This search looked for the biaxial strain in the (0001) plane that brought the density of WS2 (P6_3/mmc) to 7.783 g/cm³, with a tolerance of 0.020 g/cm³, using PET-OMat-S+D3(BJ) in UPET. Only the settings -3, -2, -1 and 0 % were available for the runs.

The first run, at −3 %, gave 8.152 g/cm³.

The current value was too high, and stretching a crystal usually lowers its density. Accordingly, −1 % was chosen as the next setting. Its run gave 7.906 g/cm³.

The last two runs, joined by a straight line, pointed to about 0.0 %. At 0 %, the closest available setting, the result was 7.784 g/cm³.

This was within the tolerance of the target, and the search ended after three runs.